## Finding the strain along [0001] under uniaxial stress at which Ti2GeC (P6_3/mmc) reaches the wanted volume per atom

We look for the strain along [0001] under uniaxial stress at which Ti2GeC (P6_3/mmc) has a volume per atom of 13.286 Å³, within 0.010 Å³. All runs use MACE-MPA-0 in MACE 0.3.16. Runs are possible only at -1.5, -0.75, 0, +0.75 and +1.5 %.

The first run, at 0 %, gives 13.374 Å³.

The value so far is too high. Since stretching a crystal usually gives it more volume, the next run used -1.5 %, which gave 13.263 Å³.

The target is bracketed by -1.5 % and 0 %. At -0.75 %, between them, the result is 13.318 Å³.

Neither -1.5 % nor -0.75 %, adjacent among the available settings, comes within tolerance of the target, although 13.286 Å³ lies between their results. The nearer one is -1.5 % (13.263 Å³). Interpolating linearly, the target would be reached at about -1.19 %.